## The defect formation energy of oxygen vacancies: a search for a given value

Of 11 oxygen vacancies, the aim was to identify one with a defect formation energy of 6.806 eV, to within 0.100 eV. The defect formation energy was obtained with PBEsol in Quantum ESPRESSO, candidate by candidate. The table below lists the maximum shift of a host atom of the candidates, as obtained in earlier calculations.

| candidate | crystal structure | defect | max. shift of a host atom (Å) |
|---|---|---|---|
| Y2HfSiO7 | Cm | O vacancy (site 1 of 5), cell of 32 atoms | 0.069 |
| Au2O | Pn-3m | O vacancy, cell of 23 atoms | 0.362 |
| Hf2TiSnO8 | Immm | O vacancy (next to 2 Hf and 1 Sn), cell of 23 atoms | 0.513 |
| V2CrAuO7 | C2 | O vacancy (next to 1 Au, 1 Cr and 1 V), cell of 32 atoms | 1.421 |
| ReW2O9 | Cmmm | O vacancy (site 2 of 4), cell of 23 atoms | 0.359 |
| Ba2ZrHfO6 | P4/mmm | O vacancy (next to 2 Hf), cell of 29 atoms | 0.061 |
| TiIrO4 | Cmmm | O vacancy (next to 1 Ir and 2 Ti), cell of 23 atoms | 0.512 |
| BaSr2Ti3O9 | P4/mmm | O vacancy (site 1 of 4), cell of 29 atoms | 0.266 |
| RbNbO3 | Amm2 | O vacancy (next to 1 Nb), cell of 29 atoms | 0.385 |
| YNbO4 | C2/c | O vacancy (4-fold site), cell of 23 atoms | 0.095 |
| ZrTi3O8 | C222 | O vacancy (site 1 of 3), cell of 35 atoms | 0.173 |

Among oxygen vacancies, earlier results had shown that a larger maximum shift of a host atom was mostly accompanied by a lower defect formation energy. I used this to choose the next candidate. The first candidate was the O vacancy in V2CrAuO7, whose defect formation energy came out as 3.097 eV. Since the result was too low, the next candidate was chosen with a smaller maximum shift of a host atom. This was the O vacancy in TiIrO4 (0.512 Å), which gave 3.753 eV. The result was too low. A candidate with a smaller maximum shift of a host atom was therefore chosen, the O vacancy in Ba2ZrHfO6 at 0.061 Å, and it gave 6.763 eV. This was the crystal that had been sought, and the search ended there.